### The strain along [0001] under uniaxial stress at which GaIn7Sb7As (R3m) reaches a target uniaxial stress

The question is which strain along [0001] under uniaxial stress gives GaIn7Sb7As (R3m) a uniaxial stress of -0.760 GPa, within 0.200 GPa. It is answered by calculations with PBE, carried out in Quantum ESPRESSO 7.5. Calculations are available only at the following settings: -2.4, -1.2, +1.2 and +2.4 %.

The first setting tried is +2.4 %, and the value there is 1.544 GPa. Because more stretching needs more tensile stress, a value that is too high points the search towards -1.2 %, where the result is -0.740 GPa. That is close enough to -0.760 GPa, and no further runs are made. In total two runs were needed.